At which biaxial strain in the (001) plane does the mean nearest-neighbour distance of Al4AsP3 (Amm2) reach 2.344 Å, within 0.002 Å? LDA calculations in VASP are used to find out. Runs are available only at -3.6, -2.4, -1.2 and 0 %.

We begin at 0 % and obtain 2.367 Å.
The current value is too high, and stretching a crystal usually moves its atoms apart. This points to −1.2 % as the next setting. It gives 2.358 Å.
A straight line through the last two runs reaches the target at about −3.1 %. The nearest available setting, −3.6 %, gives 2.340 Å.
The target lies between the results at −3.6 % and −1.2 %, so the next run is at −2.4 %, which gives 2.349 Å.
The search ends without a match. Results for −3.6 % and −2.4 %, adjacent settings, lie on either side of 2.344 Å, both outside the tolerance. The nearest is −3.6 % at 2.340 Å. Interpolating linearly gives about −3.1 %.